The biaxial strain in the (111) plane at which the minimum direct gap of MgO (rock salt) attains 4.552 eV, within 0.030 eV, was located by means of PBE calculations in CP2K. Runs are available at -1, 0, +1 and +2 % and at no other settings.

The first calculation, at +1 %, gave 4.204 eV. With the value too low and only one run available, the direction was uncertain, so a second calculation was carried out at -1 %. It gave 4.543 eV. With this value inside the tolerance, the search was concluded.